## Finding the pressure that gives KAlTeS (Pmm2) a set density

Question: at which pressure does the density of KAlTeS (Pmm2) reach 3.22 g/cm³, within 0.02 g/cm³? Answered with PBEsol calculations in GPAW 26.7.0. Calculations can be done at 0, 1.5, 3 and 4.5 GPa only.

First run at 0 GPa: 2.97 g/cm³.

So far the result is too low. Because pressure raises the density, the search moves to 3 GPa. The result there is 3.22 g/cm³. The search ends at 3 GPa. Value 3.22 g/cm³, target 3.22 g/cm³, two runs in total.